# Finding the pressure that gives MgCdSn2O4 (Pm) a desired band gap

The aim here is to find the pressure at which MgCdSn2O4 (Pm) has a band gap of 0.546 eV to within 0.020 eV. We address this with r2SCAN+D3(BJ) in VASP. The crystal structures had been relaxed with PBE+D3(BJ) before these calculations. Runs are available at 0, 4, 8 and 12 GPa and at no other settings.

The first run, at 8 GPa, gives 0.424 eV.

That falls short of the target. To find out which way the setting should move, we ran a second calculation at 0 GPa, which gives 0.716 eV.

Following a straight line through the two most recent runs, we expect the target around 4.7 GPa. At 4 GPa, the nearest available setting, we obtain 0.535 eV.

That result lies within the tolerance, and no further runs were needed. The search took three runs in total.